We seek the biaxial strain in the (001) plane at which Zn4CdSe5 (I-4m2) has a strain normal to the plane of -3.0 %. A deviation of 0.3 % is accepted. The strain normal to the plane is calculated with PBE, using VASP 6.6.1. Runs are possible at -2.4, -1.2, +1.2 and +2.4 %, and at no other setting.

The first run, at -1.2 %, gives 1.4 %.
The current value is too high. We recall that a crystal that is stretched in a plane usually gets thinner across it. This points to +1.2 % as the next setting, and the calculation gives -1.4 %.
A straight line through the two latest results suggests about +2.6 %. Since +2.4 % is the nearest setting, we run there. It gives -2.9 %.
This lies within the tolerance of the target, so the search ends.